This section searches for the biaxial strain in the (001) plane that brings the density of Ta3NbWMo3 (Cmm2) to 13.625 g/cm³, to within 0.010 g/cm³, using PBE calculations in Quantum ESPRESSO 7.5. The choice is limited to -0.5, 0, +0.5 and +1 %, since these are the only settings at which runs can be made.

The result of the first run, at −0.5 %, is 13.692 g/cm³.

Here the value is too high, and stretching a crystal usually lowers its density. This points to 0 % as the next setting, which yields 13.626 g/cm³. This is close enough to the target to fall within the tolerance, and the search finishes with two runs.